Here we search for the biaxial strain in the (10-10) plane that gives AlInO3 (R3m) a minimum direct gap of 2.32 eV, within 0.01 eV. Each run is a calculation with LDA in GPAW. Before these calculations, the crystal structures had been relaxed with a different method, PBE. For this question, the runs are limited to -2.25, -1.5, -0.75 and 0 %. Other settings cannot be computed here.

The first run, at 0 %, gives 2.18 eV. Here is what we know so far: the first run used the end of the range, and its value is too low. The remaining settings all lie on one side of it. Trying -0.75 % next, we get 2.23 eV. Following a straight line through the last two runs, the target should be at about -2.10 %. So we try -2.25 %, the nearest available setting, and get 2.32 eV. We have hit the target of 2.32 eV closely enough, so no more runs are needed. In total the search took three runs.

The table below lists every run described above, in the order in which it was made.

<table>
<tr><th>strain (%)</th><th>minimum direct gap (eV)</th></tr>
<tr><td>0</td><td>2.18</td></tr>
<tr><td>-0.75</td><td>2.23</td></tr>
<tr><td>-2.25</td><td>2.32</td></tr>
</table>